At which biaxial strain in the (0001) plane does NaLiTa2O4 (P-3m1) have a band gap of 1.225 eV, within 0.030 eV? To find out, we run PBEsol calculations in SIESTA at several settings. Calculations are available only at -0.8, 0, +0.8 and +1.6 %, so the answer has to be chosen from among these settings.

At 0 %, the first run gives a value of 1.648 eV. Since the result is too high and a single point gives no direction, a second run at −0.8 % is needed. It yields 1.708 eV. Since the last step made things worse, we move to +1.6 % on the opposite side instead. The result is 1.207 eV. This is within the tolerance, so the search ends here after three runs. By interpolation between the runs, the exact target of 1.225 eV corresponds to about +1.535 %.